The band gap across crystals of space group C2 and the search for a target value

We have 10 crystals of space group C2. We want one with a band gap of 3.254 eV, give or take 0.100 eV. Each candidate is calculated in turn with PBE in GPAW 26.7.0 with local orbitals. The geometries come from an earlier relaxation with PBEsol. We already know the mean atomic mass of every candidate. It is listed below:

```
candidate   mean atomic mass (u)
ZrSi3O8                       25
Ge3SnF8                       41
GeSn3F8                       48
Si3GeO8                       24
TiSi3O8                       22
MgZnHg2Se4                   101
LiAl4Cu3O8                    27
LiAl4Ag3O8                    35
Si3SnO8                       28
HfTiO4                        48
```

The trend holds within crystals of space group C2. Earlier results link a higher mean atomic mass to a smaller band gap in most cases. So the mean atomic mass guides the choice.

Starting with ZrSi3O8, we obtain 5.221 eV.

Too high. The next choice is GeSn3F8, whose mean atomic mass is higher, at 48 u. Its result is 3.276 eV.

The target was 3.254 eV. This crystal meets it, so the search stops here.